**Search over pressure for a target volume per atom in CdTe (wurtzite)**

This entry records the search for the pressure at which the volume per atom of CdTe (wurtzite) reaches 33.84 Å³, within 0.20 Å³. Each run is a rev-vdW-DF2 calculation performed in CP2K 2026.2. Calculations are available only at the following settings: 0, 1.5, 3, 4.5 and 6 GPa.

A first calculation at 1.5 GPa returns 34.91 Å³. So far the result is too high. It is known that pressure lowers the volume per atom. The search therefore moves to 4.5 GPa, which yields 32.88 Å³. A straight line through the last two runs reaches the target at about 3.1 GPa. The nearest available setting is 3 GPa, which gives 33.81 Å³. With this result inside the tolerance, the search is complete after three runs.

The table that follows gathers all of the runs described above, in their original order.

<table>
<tr><th>pressure (GPa)</th><th>volume per atom (Å³)</th></tr>
<tr><td>1.5</td><td>34.91</td></tr>
<tr><td>4.5</td><td>32.88</td></tr>
<tr><td>3</td><td>33.81</td></tr>
</table>